The aim is to find, among 13 crystals that contain aluminium, one with a minimum direct gap of 2.67 eV, within 0.09 eV. Candidates are calculated one at a time with PBEsol in VASP. Each candidate's volume per atom, known from earlier calculations, is given in the following table.

\begin{tabular}{lrr}
\hline
candidate & structure & volume per atom (Å³) \\
\hline
Mg2AlTlI8 & Cmmm & 36.7 \\
Al3GaSb4 & Amm2 & 29.2 \\
YAl2GaN4 & Cm & 12.4 \\
AlInP2 & Pmn2\_1 & 22.7 \\
Al4AsP3 & Cm & 21.1 \\
AlP & Pa-3 & 18.6 \\
Al2In3N5 & I-4m2 & 13.3 \\
TaAlSn2O6 & Fm-3m & 11.8 \\
AlBP2 & Pmn2\_1 & 15.5 \\
Al2CuAgSe4 & I-4 & 22.7 \\
BaAlGaO3F2 & P-62c & 13.0 \\
AlGaCu2O4 & C2/m & 10.4 \\
Al3Ga3InSb7 & Cm & 29.7 \\
\hline
\end{tabular}

Earlier results for crystals that contain aluminium show that those with a larger volume per atom mostly have a smaller minimum direct gap, and this guides the choice.

Al4AsP3 is the first candidate. Its minimum direct gap is 1.58 eV.

Too low. Next comes YAl2GaN4, whose volume per atom is smaller at 12.4 Å³, and it gives 2.66 eV.

With the target of 2.67 eV met within the tolerance, this crystal is the one that was looked for.